For TiNb2Co8Mo (P-4m2), the question is which biaxial strain in the (100) plane yields a strain normal to the plane of -1.506 % within 0.200 %. Calculations with PBE, carried out in VASP 6.6.1, provide the answer. It should be kept in mind that the calculations were restricted to -2, -1, +1 and +2 %.

Starting at -2 %, the result is 1.575 %. The current value is too high, and the physics offers a clear guide here: a crystal that is stretched in a plane usually gets thinner across it. Following this, the search turns to +1 %, where the value is -0.751 %. The last two runs, joined by a straight line, point to roughly +2.0 %. At +2 %, the closest setting available, the value is -1.525 %. With the result now inside the tolerance, the search ends. It required three runs in all.